Question: which of these 11 films that contain silicon reaches an ionisation energy of 4.489 eV, within 0.100 eV? We answer it with PBE in CP2K 2026.2, one candidate per run. Before these calculations, the structures were relaxed with a different method, r2SCAN.

For each candidate, the band gap is known from earlier work. Here are the values.

```
candidate        crystal structure              film  band gap (eV)
HfSiO4(100)                P-42_1m             6.7 Å           3.61
Si2GeSn(11-20)                P3m1   4.1 Å, H-capped           2.83
Si3Ge2Sn(11-20)               P3m1   8.1 Å, H-capped           1.22
Si2Ge3Sn(100)                I-4m2   4.1 Å, H-capped           1.47
Al2Si2O7(001)                 C2/c             4.4 Å           3.73
SiGe(11-20)                  P-6m2  11.7 Å, H-capped           1.11
SiO2(110)                    I-42d            10.6 Å           4.18
SiSn(10-10)               wurtzite   7.3 Å, H-capped           1.09
Si5Ge(100)                    Imm2   3.9 Å, H-capped           2.24
SiGeO4(110)                 I4_1md             4.3 Å           3.21
TiSiO4(100)                   C2/m             8.9 Å           1.39
```

We use a trend from earlier results. In films that contain silicon, a larger band gap usually comes with a higher ionisation energy. Candidate 1 is HfSiO4(100). We get an ionisation energy of 7.755 eV. The result is too high, so we go to a smaller band gap. The next candidate is Si3Ge2Sn(11-20) (band gap 1.22 eV). We get 4.598 eV. From the last two points, a straight line suggests a band gap near 1.14 eV. We take SiGe(11-20), which has 1.11 eV. The result is 4.521 eV. So this crystal is the one we wanted. We stop.